This entry records a search over pressure for SiSn2C (R3m). The target is a lattice parameter a of 3.5944 Å, within 0.0050 Å, and each run is an r2SCAN+rVV10 calculation in VASP 6.6.1. The available runs cover 0, 2, 4 and 6 GPa and nothing in between.

Starting at 0 GPa, I obtain 3.6279 Å.

With the value too high, I used what is known from physics: pressure usually shortens the lattice parameters. That pointed me to 2 GPa, and the run gave 3.5941 Å.

That is close enough, so no further runs were needed.